### Matching a prescribed bulk modulus within a set of crystals of space group P4/nmm that contain fluorine

Using UPET with PET-OMAD-S, I determine which of 11 crystals of space group P4/nmm that contain fluorine has a bulk modulus of 54.5 GPa, to within 0.7 GPa, by calculating one candidate after another.

Earlier calculations give the following volume per atom for the candidates.

| candidate | volume per atom (Å³) |
|---|---|
| SrClF | 19.221 |
| CaZnSbF | 19.387 |
| CaAgTeF | 20.123 |
| BaClF | 22.687 |
| SrIF | 26.254 |
| BaBrF | 24.648 |
| BaCuSF | 18.352 |
| PbBrF | 21.699 |
| CaClF | 16.657 |
| BaZnAsF | 20.840 |
| SrZnSbF | 21.129 |

Among crystals of space group P4/nmm that contain fluorine, a larger volume per atom has mostly gone with a lower bulk modulus in earlier results. I let this guide my choice.

Run 1: BaBrF, with a bulk modulus of 39.7 GPa.

Since the result falls short of the target, I choose SrZnSbF, with a smaller volume per atom of 21.129 Å³. It yields 48.1 GPa.

From a straight line through the previous two points, I expect the target at a volume per atom of roughly 18.448 Å³. I calculate BaCuSF (18.352 Å³), the nearest one left, and obtain 64.0 GPa.

I estimate with a straight line through the last two results that the target lies at a volume per atom of about 20.011 Å³. The nearest remaining candidate, CaAgTeF (20.123 Å³), gives 57.8 GPa.

The linear estimate points to a volume per atom of about 21.066 Å³. I take BaZnAsF, whose volume per atom of 20.840 Å³ is nearest among the remaining ones, and get 51.5 GPa.

Outcome: no crystal found. The window for the volume per atom set by the results and the search rule runs from 20.123 Å³ to 20.840 Å³, and I have no untried candidate inside it. Closest result: BaZnAsF, 51.5 GPa.